The task is to find which of 10 crystals of space group P3m1 that contain nitrogen has a Fermi velocity of 3.14 ×10⁵ m/s, within 0.04 ×10⁵ m/s. The Fermi velocity is calculated for one candidate at a time, with LDA in VASP 6.6.1. Earlier calculations supply the mean nearest-neighbour distance. The table gives it for every candidate.

```
candidate  mean nearest-neighbour distance (Å)
In2AsN                                  2.2707
ZrNbN2                                  2.0238
VWN2                                    1.8762
TiMoCN                                  2.1191
TaNbN2                                  1.9636
TaWN2                                   1.9573
TiNbN2                                  1.9452
ZrTaCN                                  2.2441
HfNbN2                                  2.0282
HfWCN                                   2.1913
```

The candidates are crystals of space group P3m1 that contain nitrogen. For such crystals of space group P3m1 that contain nitrogen, earlier results link a larger mean nearest-neighbour distance with a higher Fermi velocity in most cases. The choice relies on this link.

1. The opening candidate is VWN2, with a result of 2.02 ×10⁵ m/s.
2. The value falls short. A larger mean nearest-neighbour distance should help. HfWCN has 2.1913 Å and gives 3.80 ×10⁵ m/s.
3. A linear estimate from the last two results points to a mean nearest-neighbour distance near 2.0745 Å. The closest candidate left is TiMoCN, with 2.1191 Å. Its result is 3.16 ×10⁵ m/s.

This is the crystal sought. The search is complete.